The aim is to identify, among 8 crystals that contain gallium, one with a band gap of 0.375 eV within 0.080 eV. The candidates are calculated one after the other with r2SCAN in VASP. The table below lists the formation energy of the candidates, as obtained in earlier calculations.

```
candidate,structure,formation energy (eV/atom)
AlGa2P3,C2,-0.5942
AlGaIn3As5,R3m,-0.4251
CaGa2Te4,Cccm,-0.8144
Al3GaPN3,P1,-1.0205
V4AlGaBi2O16,P1,-2.3118
GaIn2S3,Immm,-0.5043
GaAgTe2,R-3m,-0.1556
Ga5SbP2N2,R3m,-0.1414
```

The selection makes use of the observation, from earlier results for crystals that contain gallium, that a higher formation energy is mostly accompanied by a smaller band gap. A value of 0.000 eV results for GaAgTe2, the first candidate. To raise the result, a crystal with a lower formation energy is required, and AlGaIn3As5, with -0.4251 eV/atom, is selected. It gives 0.323 eV. This crystal is therefore the one that was sought, and the search ends.